## Setting the mean nearest-neighbour distance of HfS2 (R-3m) through the share of Hf replaced by Zr

This workflow searches for the share of Hf replaced by Zr that brings the mean nearest-neighbour distance of HfS2 (R-3m) to 2.5424 Å (tolerance 0.0006 Å). Each run is a SevenNet-l3i5+D3(BJ) calculation in SevenNet 0.13.0. Calculations can be carried out only at 0, 25, 50 and 75 %, so any answer is restricted to these settings.

We start at 25 %, which gives 2.5401 Å. The value is below the target. With only one point, the direction is not yet known, so the next run is at 75 %, giving 2.5492 Å. Since 25 % and 75 % bracket the target, 50 % is tried next and gives 2.5424 Å. That is within the tolerance of the target value, and no further runs are needed.